## Screening crystals of space group R3 that contain oxygen for a target band gap

Which of 11 crystals of space group R3 that contain oxygen has a band gap of 3.668 eV, to within 0.080 eV? I answer it with TPSS in VASP, one candidate after another. The geometries are those relaxed with PBE, a separate step with another method. The mean atomic mass is known for all candidates, as listed below.

```
candidate    mean atomic mass (u)
Nb2Ag2Se3O3                    69
HfZn2GeO6                      48
HfZn2SnO6                      52
Li2NbBiO6                      41
ScAlBi2O6                      59
GaIn3O6                        51
AgSn2SbO6                      56
HfZn2PbO6                      61
Li2TaSbO6                      41
HfZn2SiO6                      43
Li2TaNbO6                      38
```

Earlier results for crystals of space group R3 that contain oxygen show that those with a higher mean atomic mass mostly have a smaller band gap, and I use that to guide the choice.

1. The first candidate is HfZn2GeO6, with a band gap of 2.893 eV.
2. That is too low, so I take a crystal with a lower mean atomic mass next: Li2NbBiO6, whose mean atomic mass is 41 u. It gives 1.553 eV.
3. Li2NbBiO6 breaks the rule of thumb and lands further from the target. The mean atomic mass is only part of it. Since the result lies below the target, I pick Li2TaNbO6, whose mean atomic mass is lower at 38 u. It gives 3.655 eV.

This meets the target 3.668 eV within the tolerance, and the search ends with this crystal.